This section searches 10 crystals of space group R3 for one with a band gap of 1.15 eV, within 0.10 eV, calculating one candidate at a time with PBE in SIESTA.

Already available for all candidates is the mean atomic mass, listed here.

```
candidate     mean atomic mass (u)
ScFe2BiO6                    46.16
MgTiCdSnO6                   39.93
Al3GaIn4Se12                 77.88
Mg2TiGeSe6                   64.29
NbAlCd2S6                    53.71
LaFeBi2O6                    70.87
AlGa5Sb3P3                   69.48
Mg2Zn3CdO6                   37.76
LaScAlBiO6                   51.58
LuAl6GaO12                   29.93
```

Since earlier results for crystals of space group R3 show a smaller band gap mostly where the mean atomic mass is higher, the candidates are chosen with this in mind. A first calculation, for Al3GaIn4Se12, yields a band gap of 0.00 eV. For Mg2TiGeSe6, chosen for its lower mean atomic mass of 64.29 u after a result that was too low, the calculation gives 0.00 eV. With the value below the target, LaScAlBiO6 is tried next for its lower mean atomic mass of 51.58 u. The result is 2.43 eV. A straight line through the last two results puts the target at a mean atomic mass of about 58.27 u. Of the candidates left, NbAlCd2S6 comes nearest (53.71 u), and it gives 1.05 eV. The target of 1.15 eV is met within the tolerance by this crystal, and no further candidates are needed.